Which of the crystals that contain silver comes closest to a target Young's modulus?

The task is to find, among 8 crystals that contain silver, one whose Young's modulus is 29 GPa to within 1 GPa. Each candidate is calculated in turn with N12 in VASP.

Before the search, we gather the formation energy of each candidate from earlier calculations into a table.

```
candidate           formation energy (eV/atom)
Ag2HgSnTe3S (Cc)                        -0.122
CaMgInAgSe4 (I-4)                       -0.819
AlAgSiS4 (I-4)                          -0.654
In3AgP2Te2 (P-4m2)                      -0.173
LiGa2AgSe4 (I-4)                        -0.632
AlCd2AgSe4 (I-42m)                      -0.519
Ca2InAgSe4 (I-42m)                      -0.948
Mg2InAgSe4 (I-42m)                      -0.688
```

For crystals that contain silver, earlier results suggest that the Young's modulus tends to be higher when the formation energy is higher. We let this guide the search.

The first candidate is Mg2InAgSe4, and its Young's modulus comes out as 42 GPa.

Since the value is too high, we look for a lower formation energy. Ca2InAgSe4, at -0.948 eV/atom, gives 14 GPa.

Drawing a straight line through the last two points, we expect the target near a formation energy of -0.809 eV/atom. The closest remaining candidate is CaMgInAgSe4, at -0.819 eV/atom, which yields 29 GPa.

Since this crystal meets the target, the search is finished after three runs.